The task is to pick out, from 12 crystals that contain tantalum, a crystal whose maximum zone-centre phonon frequency without LO shift is 355.6 cm⁻¹ within 20.0 cm⁻¹. Candidates are run one after another with PBE in CP2K 2026.2.

Each candidate's mean atomic mass, known beforehand, is listed below.

```
candidate   structure  mean atomic mass (u)
TaAl2W         P4/mmm                 104.7
TaSbO4           Cmmm                  61.1
Ta2As3P            Cm                 102.9
TaHg3      Cu3Au type                 195.7
TaW5             Cmmm                 183.4
TaAs           I4_1md                 127.9
TiTaRu2        P4/mmm                 107.7
Ta2C             R-3m                 124.6
YTaO4            Cmmm                  55.6
TaAl3          I4/mmm                  65.5
TaNbC2          P-6m2                  74.5
YTaO4           P-4m2                  55.6
```

In earlier results for crystals that contain tantalum, a lower maximum zone-centre phonon frequency without LO shift was mostly found together with a higher mean atomic mass. This steers the choice.

First candidate: TiTaRu2, maximum zone-centre phonon frequency without LO shift 257.9 cm⁻¹.

Result below target. Next candidate TaNbC2, whose mean atomic mass of 74.5 u is lower. It gives 676.9 cm⁻¹.

A straight line through the last two results puts the target at a mean atomic mass of about 100.0 u. Nearest of those left is Ta2As3P, at 102.9 u, and it gives 337.4 cm⁻¹.

Match found: this is the crystal that was looked for. Search closed.